Pressure and the lattice parameter c of TiPtS4 (P2/m)

Calculations with PBE+D3(BJ), performed in VASP 6.6.1, are used to determine the pressure at which TiPtS4 (P2/m) attains a lattice parameter c of 5.6854 Å, within 0.0060 Å. Calculations can be carried out only at the following settings: 0, 1.5, 3 and 4.5 GPa.

The first run, at 0 GPa, gives 5.7621 Å. At this stage the result was too high. It is known that pressure usually shortens the lattice parameters. Accordingly, the search moved to 3 GPa, where the calculated value was 5.6970 Å. The change was in the right direction but insufficient. Continuing to 4.5 GPa gives 5.6651 Å. The search ended without a matching setting. The results for 3 GPa and 4.5 GPa, adjacent among the available settings, bracket the target of 5.6854 Å, yet both lie outside the tolerance. The nearest result, 5.6970 Å, belongs to 3 GPa, and a straight line between the two results reaches the target at approximately 3.5 GPa.